The question is at which strain along [11-20] under uniaxial stress the transverse strain of GaAlSb2 (P3m1) reaches -0.36 %, within 0.04 %. Calculations with PBEsol in VASP answer it. Runs are available only at the following settings: -1.5, -0.75, +0.75 and +1.5 %.

Run one is at -0.75 %. It gives 0.18 %.

The value so far is too high. It is known that a crystal that is stretched in one direction usually shrinks across it. The next setting is chosen on the side this points to. That setting is +1.5 %. It gives -0.36 %. This is close enough to the target. No further runs are needed.